On the isotropic strain required for a given pressure of C (graphite)

This section seeks the isotropic strain that brings the pressure of C (graphite) to −21.2 GPa within 4.0 GPa, using a series of PBEsol calculations in the unnamed code. The set of settings at which calculations were possible is limited to -5.18, +0.59, +1.2 and +4.84 %.

The search begins at +0.59 %, where the value obtained is −5.2 GPa.

The value obtained so far is too high. Since compressing the lattice raises the pressure, the next run uses +4.84 %, which gives −32.6 GPa.

The target therefore lies between the results at +0.59 % and +4.84 %, and the next calculation is placed at +1.2 %, between the two. It gives −10.1 GPa.

No available setting meets the target. The target of −21.2 GPa lies between the results for the neighbouring settings +1.2 % and +4.84 %, yet neither result falls within the tolerance. The closer of the two is +1.2 %, with −10.1 GPa. Linear interpolation between them reaches the target at approximately +3.00 %.